### Finding the share of Al replaced by Ti that gives Al2O3 (R-3c) a chosen volume per atom

I want to find the share of Al replaced by Ti at which Al2O3 (R-3c) has a volume per atom of 10.2 Å³, within 0.1 Å³. For this I use PBEsol in VASP 6.6.1. My calculations are limited to the following settings: 0, 25, 50, 75 and 100 %.

My first calculation is at 75 %. It gives 9.8 Å³. Too low, then. I do not yet know which way to move, so I try 100 %, which gives 10.2 Å³. That meets the target 10.2 Å³ within the tolerance, and I stop.